Question: which of the 13 films that contain germanium reaches an ionisation energy of 4.93 eV, within 0.07 eV? It is answered by calculating one candidate at a time with PBEsol in VASP 6.6.1. The band gap of each candidate is known from earlier calculations:

| candidate | crystal structure | film | band gap (eV) |
|---|---|---|---|
| SiGe2(11-20) | P3m1 | 5.9 Å, H-capped | 1.435 |
| GeSnS2(010) | Cm | 5.9 Å | 0.432 |
| GeSnTe2(010) | Cm | 4.3 Å | 0.468 |
| Ge3SnTe4(010) | Cm | 4.2 Å | 0.379 |
| MgGeN2(11-20) | R3m | 9.6 Å | 0.747 |
| SiGe4Sn(010) | Imm2 | 6.2 Å, H-capped | 0.950 |
| ZnGeO3(11-20) | R-3 | 5.0 Å | 2.055 |
| Sc2GeTe3Se(100) | Imm2 | 11.4 Å | 0.418 |
| GeSe2(110) | I-42d | 14.3 Å | 1.353 |
| GeSn(100) | Pmma | 4.3 Å, H-capped | 1.396 |
| GeSnTeSe(110) | P4mm | 8.9 Å | 0.449 |
| Si3Ge2Sn(010) | Imm2 | 4.0 Å, H-capped | 1.454 |
| K3AuGe4(100) | Pmmn | 16.4 Å | 0.214 |

To choose the next candidate, use the trend seen earlier for films that contain germanium: those with a larger band gap mostly have a higher ionisation energy. Starting with GeSnTeSe(110), the result is 4.47 eV. Since the value is too low, the search moves to a larger band gap. The choice is MgGeN2(11-20) (0.747 eV), which gives 4.90 eV. Match found. The search is complete after two runs.